This search looks for the share of Zn replaced by Cd at which the volume per atom of MgZn4O5 (Cm) equals 11.7 Å³ within 0.2 Å³. Each run is a PBEsol calculation in VASP. Only the following settings can be used for a run: 0, 25, 50, 75 and 100 %.

I start at 25 %, which gives 12.6 Å³. Since the result is too high and one point does not show the direction, I add a run at 50 %. It yields 13.4 Å³. That moved away from the target. I turn around and try 0 %, which gives 11.8 Å³. The search is complete after three runs, as the result falls within the tolerance.